Using Quantum ESPRESSO 7.5 with LDA, we search for the biaxial strain in the (11-20) plane at which the minimum direct gap of SiO2 (P6_222) equals 5.52 eV, allowing 0.01 eV. Runs can be performed at 0, +1, +2 and +3 %, but not at any intermediate setting.

At 0 %, the first result is 5.69 eV. The first run used an end setting of the range and gave a value that is too high, so only settings on one side remain. We therefore continue with +1 %, which gives 5.62 eV. Drawing a straight line through the latest two points puts the target near +2.4 %. At +2 %, the closest setting, the result is 5.52 eV. This matches the target of 5.52 eV within the tolerance, so the search ends.